### Adjusting share of S replaced by Se to reach a target lattice parameter c for ZrS2 (CdI2 type)

At which share of S replaced by Se does the lattice parameter c of ZrS2 (CdI2 type) equal 6.12 Å, within 0.02 Å? MACE-MPA-0+D3(BJ) calculations in MACE are used to answer this. Runs are available at 0, 25, 50, 75 and 100 % and at no intermediate or further settings.

The run at 75 % is the first and gives 6.06 Å. This is too low. Since one run does not show which direction to go, a second run is made at 50 %. It gives 6.00 Å.

The last step went in the wrong direction, so the next run is at 100 %, on the other side. It gives 6.12 Å. The result is within the tolerance, which ends the search. In total, three runs were needed.